### Finding a crystal with a given longitudinal speed of sound among crystals that contain phosphorus

The aim is to find, among 14 crystals that contain phosphorus, one with a longitudinal speed of sound of 5.5 km/s, within a tolerance of 0.1 km/s. The calculations use PET-OMAD-S in UPET 0.3.1 and are done one candidate at a time.

Earlier calculations give the mean nearest-neighbour distance for every candidate, as shown in the following table.

```
candidate,mean nearest-neighbour distance (Å)
Al5AsP4 (I-4),2.3765
In6Sb2AsP3 (P3m1),2.6075
AlIn4BBi4P2 (C222),2.5210
AlGa2SbP2 (I-4m2),2.4245
InCdPS (R3m),2.5238
In3As2P (Imm2),2.5777
GaIn2AsP2 (I-4m2),2.4832
Al3SbAsP (Cm),2.4404
Al2Ga4PN5 (P3m1),1.9556
In4AsP3 (R3m),2.5550
Cs2AuPBr6 (P4/mmm),2.8086
Zn2Si2AsP3 (C2),2.2895
GaIn4BP6 (Cm),2.3257
AlTlAsP (Pmm2),2.4661
```

Among crystals that contain phosphorus, a larger mean nearest-neighbour distance has mostly gone with a lower longitudinal speed of sound in earlier results. We use this to pick the next candidate.

The search begins with AlTlAsP, and the result is 4.2 km/s. Since the value falls short of the target, Zn2Si2AsP3 was taken next because of its smaller mean nearest-neighbour distance of 2.2895 Å. The result is 6.3 km/s. Drawing a straight line through the last two results, we expect the target near a mean nearest-neighbour distance of 2.3568 Å. Al5AsP4, with 2.3765 Å, is the nearest remaining candidate and gives 7.1 km/s. Contrary to the rule of thumb, Al5AsP4 takes us further from the target. The mean nearest-neighbour distance clearly does not decide everything, and we carry on. Since the result exceeds the target, the next choice is Al3SbAsP, whose mean nearest-neighbour distance of 2.4404 Å is larger. It yields 5.5 km/s. That matches the target of 5.5 km/s, so this crystal is the one sought.